Among 11 crystals of two elements, which one has a band gap of 2.553 eV, within 0.300 eV? To answer this, we calculate the band gap with HSE06+D3 in VASP, one candidate after another. For each candidate, the mean nearest-neighbour distance has already been calculated. We collect these values here.

| candidate | mean nearest-neighbour distance (Å) |
|---|---|
| InS (P6_3/mmc) | 2.515 |
| N2O (Pnma) | 1.145 |
| BiSe2 (C2/m) | 2.585 |
| NiO2 (CdI2 type) | 1.846 |
| HfS3 (P2_1/m) | 2.312 |
| TiS2 (CdI2 type) | 2.405 |
| HgI (I4/mmm) | 2.678 |
| InSe (R-3m) | 2.642 |
| CO2 (Pnma) | 1.162 |
| GeF4 (C2/c) | 1.690 |
| Te2C (P4_2/mnm) | 1.896 |

Earlier results suggest a rule that holds for crystals of two elements. Where the mean nearest-neighbour distance is larger, the band gap is mostly smaller. We follow this rule in choosing candidates.

First, TiS2 is calculated. Its band gap is 0.564 eV. This is too low. The next candidate should have a smaller mean nearest-neighbour distance. We take Te2C, with a mean nearest-neighbour distance of 1.896 Å. It gives 1.665 eV. The result lies below the target. We therefore turn to a crystal with a smaller mean nearest-neighbour distance: GeF4, at 1.690 Å. Its value is 8.304 eV. The last two results define a straight line. It reaches the target at a mean nearest-neighbour distance of about 1.868 Å. Among those left, NiO2 is closest, at 1.846 Å, and gives 2.658 eV. This crystal meets the requirement, and the search ends.